Which biaxial strain in the (0001) plane gives Mo4Te4Se3S (P3m1) a density of 7.67 g/cm³, within 0.02 g/cm³? This is found by calculation, with PBE+D3(BJ) in VASP. Runs are possible only at -1.6, -0.8, 0, +0.8 and +1.6 %.

The search begins at 0 %, which gives 7.48 g/cm³.
-0.8 % is tried next because the value so far is too low and stretching a crystal usually lowers its density. The result is 7.57 g/cm³.
A straight line through the two latest points meets the target at roughly -1.69 %. Next is -1.6 %, the nearest available, giving 7.67 g/cm³.
The result is within the tolerance. The search is complete after three runs.